**Strain along [100] under uniaxial stress needed for a target transverse strain of Si2GeO6 (C2)**

Aim: find the strain along [100] under uniaxial stress at which the transverse strain of Si2GeO6 (C2) reaches -0.215 %, within 0.040 %. Calculations with PBE in VASP answer this. The choice of setting is limited to -2.4, -1.2, +1.2 and +2.4 %.

Run 1 is at +2.4 %. It gives -0.444 %.

Result so far: too low. From physics, a crystal that is stretched in one direction usually shrinks across it. The search therefore continues with +1.2 %, which gives -0.216 %.

This is within the tolerance. The search ends.